Which of 11 crystals that contain tantalum has a density of 11.959 g/cm³, within 0.300 g/cm³? Candidates are calculated one after another with PBEsol, run in VASP. The candidates, with their known mean atomic mass:

```
candidate         mean atomic mass (u)
TaWO4 (Pmmm)                      71.5
TiTaWSi6 (P2)                     64.6
Ti2TaGe6 (C222)                   79.2
ZrTaAl2 (P4/mmm)                  81.5
ZrTaC2 (P3m1)                     74.0
ScTaNO (P-6m2)                    64.0
TiTaW2 (Cmm2)                    149.1
TaNbN (P3m1)                      96.0
TaNbCu2O6 (R-3)                   49.7
HfTaIr6 (Fm-3m)                  189.1
ScTaO4 (P-4m2)                    48.3
```

Among crystals that contain tantalum, a higher mean atomic mass has mostly gone with a higher density in earlier results. The choice is guided by this. The search starts with ZrTaC2, for which a density of 10.438 g/cm³ is obtained. To bring the result up, TaNbN is calculated next, with a higher mean atomic mass of 96.0 u. It gives 11.966 g/cm³. This crystal is the one sought, and the search ends.